This part looks for the pressure that gives ScAlN2 (P4/mmm) a lattice parameter c of 4.3080 Å, within 0.0030 Å. All runs use PBE in CP2K 2026.2. Calculations are only available at the following settings: 0, 3, 6 and 9 GPa.

At 0 GPa, the first run gives 4.3457 Å.

With the value too high at this point, the physics helps: pressure usually shortens the lattice parameters. Following that, the next setting is 6 GPa, which gave 4.3061 Å. This meets the target of 4.3080 Å within the tolerance, so no further runs are needed.